The study seeks the pressure at which CaCdCo4O8 (F-43m) has a band gap of 3.725 eV, within 0.009 eV. We run HSE06 in VASP 6.6.1 to find it. We take the crystal structures as relaxed with PBE and do not relax them again. Runs are available at 0, 5, 10 and 20 GPa and at no other setting.

The search begins at 0 GPa, which gives 3.668 eV.

The opening run at the edge of the range returns a value below the target. That leaves settings on one side only, and 5 GPa comes next, with a result of 3.722 eV.

This falls inside the tolerance, and no further run is needed.